We search 9 films that contain aluminium for an ionisation energy of 7.09 eV within 0.07 eV, running PBE in SIESTA for one candidate after another. Previous calculations provide the band gap of every candidate, as listed below.

```
candidate          crystal structure                    film  band gap (eV)
Al4Sb2AsP(11-20)                 R3m                   8.4 Å            0.9
AlGa5As6(010)                     Cm                  12.2 Å            1.1
Li3Al3Br2F10(110)                  –  9 Å, Br at the surface            4.5
Al6As5P(10-10)                  P31m                  18.1 Å            1.6
AlAgSe2(110)                   I-42d                  10.7 Å            1.7
Al2Ga2PN3(110)                  Fmm2                   4.8 Å            1.0
LaAlO3(11-20)                   R-3c                  10.8 Å            3.8
Al4SbAs3(11-20)                  R3m                  10.4 Å            0.6
Al2O3(11-20)                     R3m                  10.6 Å            3.2
```

The choice of candidate follows a trend seen in earlier results for films that contain aluminium: a larger band gap mostly comes with a higher ionisation energy.

The search begins with Al6As5P(10-10), whose ionisation energy is 5.26 eV. That is too low, so a crystal with a larger band gap comes next: Li3Al3Br2F10(110), with a band gap of 4.5 eV. It gives 7.13 eV. This is the crystal the search was looking for.